**Looking through crystals that contain phosphorus for the right estimated Vickers hardness**

To find which of 8 crystals that contain phosphorus reaches an estimated Vickers hardness of 6.12 GPa (within 0.10 GPa), I calculated candidates one after the other using r2SCAN in the unnamed code. From calculations done before, the formation energy of each candidate is as follows:

| candidate | structure | formation energy (eV/atom) |
|---|---|---|
| GaInAsP | I2_12_12_1 | -0.42 |
| Al2InAs2P | P3m1 | -0.55 |
| GaInSbP | R3m | -0.31 |
| B6PN5 | Cm | -0.80 |
| Ga3As2P | I-4m2 | -0.47 |
| In5AsP3N | Imm2 | -0.23 |
| Ga3InP4 | P3m1 | -0.45 |
| AlGaInP3 | Cm | -0.52 |

To choose, I relied on what earlier results show for crystals that contain phosphorus: where the formation energy is higher, the estimated Vickers hardness is mostly lower.

The first candidate was AlGaInP3, and its estimated Vickers hardness came out as 7.03 GPa. The value was above the target. Going to a higher formation energy meant Ga3As2P, at -0.47 eV/atom, which gave 7.68 GPa. With Ga3As2P, the value went the wrong way despite the rule of thumb. The formation energy evidently isn't the whole story. To bring the value down, I chose Ga3InP4, with a higher formation energy of -0.45 eV/atom, and it gave 7.36 GPa. That is too high, so the next candidate needed a higher formation energy: GaInAsP, with -0.42 eV/atom. It gave 6.11 GPa. That puts it within the tolerance, so I stopped the search with this crystal.